## Determination of the biaxial strain in the (0001) plane at which LaY4N5 (R-3m) reaches a specified density

The question addressed here is what biaxial strain in the (0001) plane gives LaY4N5 (R-3m) a density of 5.91 g/cm³, within 0.01 g/cm³. It is answered by a sequence of PET-MAD-S 1.6 calculations in UPET 0.3.1. Calculations are available only at the following settings: -1, 0, +1 and +2 %.

The first run, at 0 %, gives 6.09 g/cm³. So far the result is too high. It is known that stretching a crystal usually lowers its density. The search therefore moves to +1 %, which yields 6.00 g/cm³. A linear estimate based on the last two results places the target near +2.0 %. The closest setting that can be used is +2 %, and it yields 5.91 g/cm³. With this result inside the tolerance, the search is complete after three runs.